Target: a density of 6.53 g/cm³ for GdScO3 (Pnma), within 0.01 g/cm³. Variable: biaxial strain in the (001) plane. Method: SevenNet-0 in SevenNet. Only the following settings are available: -1.5, -1, -0.5 and 0 %.

First run: 0 %, giving 6.49 g/cm³. Because stretching a crystal usually lowers its density and the current value is too low, the next setting to try is −0.5 %. This yields 6.53 g/cm³. The tolerance is met. The search stops here.